Calculations with PBE+U in VASP are made, one candidate after another, to find which of 9 crystals of space group Pnma reaches a volume per atom of 31.02 Å³ within 0.50 Å³. The candidates, together with their known mean atomic mass, are as follows:

| candidate | mean atomic mass (u) |
|---|---|
| EuWC2 | 89.96 |
| EuZrS3 | 67.87 |
| PrGdIn | 137.66 |
| CrBeCoO4 | 26.28 |
| TmCrO3 | 53.78 |
| Li5EuIn | 43.07 |
| CoCuF5 | 31.07 |
| KCoPbO4 | 52.75 |
| NbVO5 | 31.98 |

Among crystals of space group Pnma, a higher mean atomic mass has generally gone together with a larger volume per atom in earlier results, and the search makes use of this.

TmCrO3 is calculated first and gives 11.10 Å³. The value lies below the target. The search therefore turns to EuWC2, whose mean atomic mass of 89.96 u is higher, and obtains 14.72 Å³. Being too low, this result points to a crystal with a higher mean atomic mass. The choice falls on PrGdIn (137.66 u), which yields 31.07 Å³. Since this result is within the tolerance, the crystal in question is the one looked for.